## Searching among crystals that contain hafnium for a given density

This section searches 11 crystals that contain hafnium for a crystal with a density of 7.026 g/cm³, to within 0.200 g/cm³. Each candidate in turn is calculated in VASP with PBEsol.

As a guide, the known mean atomic mass of each candidate is collected in the table that follows.

```
candidate,mean atomic mass (u)
Hf2Ti3N5 (R-3m),57
HfW7N8 (Cmmm),99
MgHf2Ti (Pmm2),107
MgHfO3 (cubic perovskite),50
HfTiGe2O6 (P4/mmm),47
ZrHf3C4 (P4/mmm),84
ZrHf2C3 (Immm),81
ZrHfO (P2/m),95
Hf2Ti5N7 (C2/m),50
HfTi2WO8 (C2/m),49
ZrHfSiN (R3m),78
```

For crystals that contain hafnium, earlier results link a higher mean atomic mass to a higher density in most cases. The choice of the next candidate follows this rule.

1. For Hf2Ti5N7, the first candidate, the calculation gives 8.259 g/cm³.
2. With the last value too high, HfTiGe2O6 is taken next, as its mean atomic mass (47 u) is lower. The calculation yields 6.269 g/cm³.
3. Since the value falls short of the target, the search moves to HfTi2WO8, whose mean atomic mass of 49 u is higher. Its result is 7.310 g/cm³.

No further candidate remains whose mean atomic mass lies between 47 u and 49 u, the range in which the results so far and the rule of the search locate a crystal with 7.026 g/cm³. The best approach to it was made by HfTi2WO8, at 7.310 g/cm³, and the search is concluded.